### Films with (11-20) faces screened for a target surface energy

The goal is a surface energy of 1.120 J/m², within 0.070 J/m², and the candidates are 10 films with (11-20) faces. Calculations with MACE-MPA-0 in MACE are done for one candidate at a time.

For each candidate, the mean nearest-neighbour distance has been calculated before. These values are collected in the table below.

```
candidate          crystal structure    film  mean nearest-neighbour distance (Å)
MgGaInO4(11-20)                  R3m   5.0 Å                                 1.97
VN(11-20)                    WC type   8.1 Å                                 1.98
WSiN2(11-20)                    P3m1   5.8 Å                                 1.81
Al3AsP2(11-20)                  P3m1   7.8 Å                                 2.35
MgCd2Te2Se(11-20)               P3m1   8.9 Å                                 2.71
GaInO3(11-20)                    R3c  10.5 Å                                 1.95
HgZnTe2(11-20)                   R3m   8.9 Å                                 2.70
Zn2SeS(11-20)                    R3m   7.8 Å                                 2.34
AlGaInAs3(11-20)                P3m1   8.3 Å                                 2.49
RbYS2(11-20)                    R-3m   6.1 Å                                 2.82
```

In earlier results for films with (11-20) faces, the mean nearest-neighbour distance and the surface energy mostly move in opposite directions, so that a larger mean nearest-neighbour distance tends to mean a lower surface energy. The candidates are picked with this in mind.

The first candidate is Zn2SeS(11-20), and its surface energy comes out at 0.345 J/m². The result is below the target. We therefore move to a crystal with a smaller mean nearest-neighbour distance, namely GaInO3(11-20) (1.95 Å), which gives 1.079 J/m². With this result, the search for a crystal near 1.120 J/m² is complete.